The question was at which biaxial strain in the (001) plane the volume per atom of Si (diamond) would be 20.1 Å³, with a tolerance of 0.1 Å³. It was answered by runs with PBE in VASP 6.6.1. The runs were restricted to the following settings: -3.6, -2.4, -1.2 and 0 %.

The search began at 0 %, where the calculation gave 20.4 Å³. The result up to this point was too high. Because stretching a crystal usually gives it more volume, the setting was changed to -2.4 %. This gave 19.8 Å³. The straight line through the two most recent results crossed the target near -1.2 %. At -1.2 %, the nearest available setting, the result was 20.1 Å³. This was within the tolerance, and the search ended.